## PbSe (single layer): solving for the biaxial strain in its plane at a wanted band gap

Question: at what biaxial strain in its plane does the band gap of PbSe (single layer) reach 1.447 eV, within 0.010 eV? I answered this with PBE calculations in FLEUR. Structures were not relaxed at this level but taken from a PBEsol relaxation. The setting can only take the values 0, +1.2, +2.4 and +4.8 %.

A first run at 0 % yields 1.224 eV. Too low at the extreme setting means the remaining settings are all on one side. The next run uses +2.4 % and returns 1.347 eV. Fitting a line through the last two results puts the target near +4.4 %. I ran the nearest setting, +4.8 %: 1.452 eV. This meets the target within the tolerance. Total: three runs.